Take 11 crystals of three elements. We look for a density of 8.402 g/cm³, with a tolerance of 0.300 g/cm³. We calculate one crystal after another with rSCAN in VASP. Before any run, we have the mean atomic mass of each candidate. It is listed below.

```
candidate         structure  mean atomic mass (u)
AuPdSn8                C222                   125
In3As2P                P3m1                    88
Ta2WMo              Heusler                   160
K2PdC2                P-3m1                    42
V2W3N5                P-6m2                    72
KBiO3      cubic perovskite                    59
CaSnO3                  R-3                    41
HgPt3O6                Cmmm                    88
MoSiGe               P3_212                    66
Sc2TeO2              I4/mmm                    50
LiIn2Rh             Heusler                    85
```

For crystals of three elements, a higher mean atomic mass mostly goes with a higher density. That is what earlier results show. So it guides which candidate we pick.

We calculate MoSiGe first and get 7.683 g/cm³. Too low. We move to LiIn2Rh, whose mean atomic mass is higher at 85 u. That gives 8.321 g/cm³. That result falls inside the tolerance. The search ends here with this crystal, after two runs.